Which of these 13 crystals of two elements has a density of states near the Fermi level of 0.31 states/eV per atom, within 0.02 states/eV per atom? We find out by calculating one candidate after another with vdW-DF3-opt2 in Quantum ESPRESSO 7.5. All structures were first relaxed with r2SCAN. The calculations here then started from them. The table lists the known mean atomic mass of each candidate.

<table>
<tr><th>candidate</th><th>structure</th><th>mean atomic mass (u)</th></tr>
<tr><td>HgS</td><td>rock salt</td><td>116.33</td></tr>
<tr><td>Y3N2</td><td>R-3m</td><td>58.95</td></tr>
<tr><td>GaSb</td><td>I-4m2</td><td>95.74</td></tr>
<tr><td>AuSn4</td><td>Ccce</td><td>134.36</td></tr>
<tr><td>TaS</td><td>I4_1md</td><td>106.50</td></tr>
<tr><td>CuAg</td><td>CsCl type</td><td>85.71</td></tr>
<tr><td>Cu3Pt</td><td>Cu3Au type</td><td>96.43</td></tr>
<tr><td>Ni3Sn</td><td>P6_3/mmc</td><td>73.70</td></tr>
<tr><td>NbS</td><td>I4_1md</td><td>62.48</td></tr>
<tr><td>Sc3N2</td><td>R-3m</td><td>32.58</td></tr>
<tr><td>CuAu</td><td>CsCl type</td><td>130.26</td></tr>
<tr><td>Pd4Mo</td><td>I4/m</td><td>104.33</td></tr>
<tr><td>VS</td><td>I4_1md</td><td>41.50</td></tr>
</table>

The choice is guided by earlier results for crystals of two elements, in which a higher mean atomic mass mostly meant a lower density of states near the Fermi level.

Starting with Cu3Pt, we get a density of states near the Fermi level of 0.46 states/eV per atom. Too high. So next a crystal with a higher mean atomic mass: CuAu, whose mean atomic mass is 130.26 u. It gives 0.30 states/eV per atom. So this is the crystal we were looking for.